Tuning the maximum zone-centre phonon frequency without LO shift of NbN (WC type) by strain along [11-20] under uniaxial stress

To find the strain along [11-20] under uniaxial stress at which the maximum zone-centre phonon frequency without LO shift of NbN (WC type) comes to 548 cm⁻¹ within 1 cm⁻¹, we ran AM05 calculations in SIESTA. Runs were only possible at -3, -2, -1 and 0 %.

We started at -3 %, which gave 560 cm⁻¹. After the first run at the end of the range gave too high a value, the only settings left were on one side of it. We ran -2 % next. The result was 555 cm⁻¹. Drawing a straight line through the last two results put the target near -0.6 %. The closest setting we could use was -1 %. It gave 551 cm⁻¹. The last two runs, joined by a straight line, pointed to about -0.2 %. The next run was at 0 %, the nearest available setting, and gave 548 cm⁻¹. It lay within the tolerance, and the search stopped there.